Finding the biaxial strain in the (001) plane that gives SrClF (P4/nmm) a chosen strain normal to the plane

At which biaxial strain in the (001) plane does the strain normal to the plane of SrClF (P4/nmm) reach -2.47 %, within 0.30 %? Calculations with PBEsol in VASP answer this. Calculations are available only at the following settings: -2.4, -1.2, +1.2 and +2.4 %.

The first run, at -2.4 %, gives 2.69 %. The value so far is too high. Since a crystal that is stretched in a plane usually gets thinner across it, the next setting should lie on the side this indicates, so we try +1.2 %. It gives -1.28 %. A straight line through the last two runs reaches the target at about +2.3 %. The nearest available setting is +2.4 %, which gives -2.54 %. That is close enough to -2.47 %, and the search stops after three runs.